At what biaxial strain in the (110) plane does the density of GaP (zinc blende) come to 4.05 g/cm³, within 0.01 g/cm³? To answer this, we ran calculations with r2SCAN in the unnamed plane-wave code at a sequence of settings. Our runs are restricted to -1, 0, +1 and +2 %, which means any answer must come from among these points.

A first run at 0 % yielded 4.13 g/cm³. Since stretching a crystal usually lowers its density, and the value found so far was too high, the search shifted to +1 %, where the result was 4.07 g/cm³. Since the previous step moved the right way without reaching the target, the next run was placed further on, at +2 %, giving 4.01 g/cm³. With the neighbouring settings +1 % and +2 % bracketing the target of 4.05 g/cm³ but neither result within the tolerance, the search concluded without success. Of the two, +1 % came nearest, at 4.07 g/cm³. Linear interpolation between them gives an estimate of about +1.3 %.